The aim is to find the pressure at which MgSnN2 (P3m1) reaches a mean nearest-neighbour distance of 2.022 Å, to within 0.003 Å. We use PBEsol calculations, run in VASP 6.6.1. Calculations are only available at the following settings: 0, 4, 8, 12 and 16 GPa.

The first run, at 0 GPa, gives 2.046 Å. The value so far is too high. Since pressure usually brings the atoms closer together, the next setting to try is 8 GPa, which gave 2.013 Å.

Drawing a straight line through the last two results puts the target at about 5.8 GPa. We run at 4 GPa, the closest setting available, and get 2.029 Å. This one does not resolve. The target, 2.022 Å, falls between the results for the neighbouring settings 4 GPa and 8 GPa, and both are outside the tolerance. 4 GPa is the closer of the two, giving 2.029 Å. A straight-line estimate places the target at about 5.8 GPa.